Problem: from 12 films with (010) faces that contain chlorine, find a crystal with an ionisation energy of 5.55 eV (tolerance 0.06 eV). The ionisation energy is computed with PBEsol in GPAW for one candidate at a time. For each candidate, the table lists the band gap obtained in earlier calculations.

| candidate | crystal structure | film | band gap (eV) |
|---|---|---|---|
| Si2Ge2Cl(010) | – | 13 Å, H-capped, Cl at the surface | 0.25 |
| BaCl2(010) | Pnma | 9.3 Å | 5.02 |
| Sr2Ca2H7Cl(010) | – | 14 Å, Cl at the surface | 2.96 |
| K3Na2Cl5(010) | Immm | 12.1 Å | 4.97 |
| Rb2K3Cl5(010) | C2/m | 5.3 Å | 4.30 |
| Li4BrCl3(010) | C2/m | 7.3 Å | 4.82 |
| Na2MnCl4(010) | Pbam | 11.8 Å | 1.84 |
| RbK2Cl3(010) | Immm | 9.5 Å | 4.93 |
| Sr2ICl3(010) | – | 13 Å, I at the surface | 3.82 |
| SrCl2(010) | Pnnm | 16.6 Å | 4.93 |
| Cs3Rb3IBr2Cl3(010) | Cmm2 | 8.7 Å | 3.86 |
| Si3GeCl(010) | – | 13 Å, H-capped, Cl at the surface | 0.40 |

Earlier results for films with (010) faces that contain chlorine show that those with a larger band gap mostly have a higher ionisation energy. This guides the choice of candidates.

The first candidate is Na2MnCl4(010). Its ionisation energy comes out as 5.28 eV. This is too low, so a crystal with a larger band gap is taken next: Sr2Ca2H7Cl(010), with 2.96 eV. It gives 5.43 eV. A linear estimate places the target near a band gap of 3.86 eV. The next candidate is Cs3Rb3IBr2Cl3(010) (3.86 eV), the closest of those remaining, with a result of 5.13 eV. The rule of thumb fails for Cs3Rb3IBr2Cl3(010), whose result moved away from the target. The band gap is a guide, not a complete description, and further candidates are needed. A candidate with a larger band gap should bring the value up. The next one is RbK2Cl3(010), whose band gap is 4.93 eV, and it gives 6.16 eV. Joining the last two results by a straight line gives a band gap of about 4.30 eV for the target. Among those left, Rb2K3Cl5(010) is closest, at 4.30 eV, and it gives 5.57 eV. This matches the target of 5.55 eV within the tolerance. The crystal sought has been found.